Which of 13 crystals that contain zirconium has a longitudinal speed of sound of 6.428 km/s, within 0.100 km/s? The longitudinal speed of sound is calculated with PET-MAD-S 1.6 in UPET 0.3.1 for one candidate at a time. The search can draw on the mean atomic mass of each candidate, already known and given in the table below.

```
candidate  structure  mean atomic mass (u)
ZrAg2WO6         R-3                  58.7
ZrNbN2         P-3m1                  53.0
ZrTa4C5         R-3m                  87.5
ScZrN2          R-3m                  41.0
ZrHf4CN4         R3m                  87.3
Zr2HfN4         Imma                  59.6
ZrVCN         P4/mmm                  42.0
ZrHfTi2N4       P2/m                  52.7
Zr4GeP7           Pm                  54.5
ZrHf2TiN4       Pmm2                  69.0
Zr5HfN8         R-3m                  53.3
Zr2AlSb3       P-4m2                  95.8
ZrNb3Si4          Pm                  60.3
```

Among crystals that contain zirconium, a higher mean atomic mass has mostly gone together with a lower longitudinal speed of sound in earlier results, and the choice of candidates follows this trend. ZrAg2WO6 is taken first, with a result of 5.775 km/s. The value falls short of the target, so the search moves to a lower mean atomic mass, taking ZrHfTi2N4 (52.7 u). Its result is 7.199 km/s. The last two results, joined by a straight line, point to a mean atomic mass of about 55.9 u. The next candidate is Zr4GeP7, whose mean atomic mass of 54.5 u comes closest, and it gives 6.485 km/s. The value matches 6.428 km/s within the tolerance, so this is the crystal sought.